Calculations with r2SCAN in the unnamed plane-wave code are used to find, among 12 films that contain chlorine, one with an ionisation energy of 6.900 eV within 0.100 eV. Each calculation treats a single candidate.

Values of the band gap are available for every candidate from prior calculations. They are given in the table.

| candidate | crystal structure | film | band gap (eV) |
|---|---|---|---|
| KCl(110) | rock salt | 11.3 Å | 5.1 |
| SrBiClO2(100) | Cmcm | 8.5 Å | 2.1 |
| LaClO(100) | P4/nmm | 12.4 Å | 4.6 |
| Si3SnCl(100) | – | 13 Å, H-capped, Cl at the surface | 1.0 |
| Li5NCl2(11-20) | R-3m | 5.4 Å | 2.0 |
| Rb3B3H8Cl4(001) | – | 10 Å, Cl at the surface | 1.7 |
| LiCl(110) | rock salt | 3.6 Å | 6.0 |
| Li2HCl(10-10) | R-3m | 5.8 Å | 4.6 |
| CaClF(11-20) | P6_3/mmc | 5.9 Å | 5.7 |
| NaAgCl2(001) | – | 11 Å, Na at the surface | 2.4 |
| KClO3(010) | P2_1/m | 11.2 Å | 5.7 |
| NaLi2Sc3N3Cl3(010) | Cm | 10.0 Å | 2.8 |

In earlier results for films that contain chlorine, the band gap and the ionisation energy mostly rise together, a larger band gap corresponding to a higher ionisation energy. This trend directs the search.

The first calculation, for LiCl(110), yields an ionisation energy of 7.379 eV. This is too high, so a crystal with a smaller band gap is taken next: CaClF(11-20), with a band gap of 5.7 eV. It gives 6.924 eV. This crystal is therefore the one sought, and the search ends.